Here the aim is to find, among 12 crystals of two elements, one with a density of 4.7 g/cm³, within 0.3 g/cm³. The calculations use PBE in VASP 6.6.1 and cover one candidate at a time.

The table below lists the mean atomic mass of each candidate. These values are already known.

| candidate | structure | mean atomic mass (u) |
|---|---|---|
| Ba2Sn | Pnma | 131 |
| Mg2Pt | antifluorite | 81 |
| HfNb | P2_1/m | 136 |
| Fe2Pd3 | I4/mmm | 86 |
| Ru2Si | P6_3/mmc | 77 |
| Zn3P2 | P4_2/nmc | 52 |
| Ta2O5 | I4/mmm | 63 |
| TaAs | zinc blende | 128 |
| SO2 | P4_12_12 | 21 |
| GeO2 | Pna2_1 | 35 |
| SbO | Pm-3m | 69 |
| Au3W | Fm-3m | 194 |

The choice is guided by earlier results. For crystals of two elements, those with a higher mean atomic mass mostly show a higher density. First, Fe2Pd3 is calculated. The result is 9.9 g/cm³. This is too high. So the next candidate should have a lower mean atomic mass. It is GeO2, with a mean atomic mass of 35 u. It gives 3.6 g/cm³. On a straight line through the last two points, the target lies at a mean atomic mass of about 44 u. Zn3P2, with 52 u, is nearest among those left. Its result is 4.5 g/cm³. So this crystal meets the target of 4.7 g/cm³. The search stops.